# Search over share of Te replaced by S for a chosen mean nearest-neighbour distance of Bi5SbTe9 (Cm)

Runs with MACE-MPA-0+D3(BJ) in MACE 0.3.16 are used to find the share of Te replaced by S at which Bi5SbTe9 (Cm) reaches a mean nearest-neighbour distance of 3.0852 Å. A deviation of up to 0.0200 Å is accepted. Calculations are available only at 0, 11.1, 55.6, 77.8 and 100 %.

The starting point is 77.8 %. There the value is 2.7878 Å.

The result is too low. A single run cannot show the direction. The next run is at 55.6 %, and it gives 2.8470 Å.

Further in the same direction lies 0 %. The run there gives 3.0810 Å.

The result matches the target of 3.0852 Å within the tolerance. No further run is needed.